For ZrHf3CN3 (Pmm2), the biaxial strain in the (001) plane that gives a density of 12.610 g/cm³ within 0.030 g/cm³ is determined with PBEsol, using VASP. No settings other than -3, -2, -1 and 0 % can be used for runs.

A value of 12.103 g/cm³ results from the initial run at 0 %.

Because stretching a crystal usually lowers its density, and the value so far is too low, the search was moved to −2 %. A value of 12.437 g/cm³ was found.

A straight-line estimate through the last two points gives about −3.0 %. The nearest available setting is −3 %, and it yields 12.603 g/cm³.

With this, 12.610 g/cm³ is reached within the tolerance, and no further setting is tried.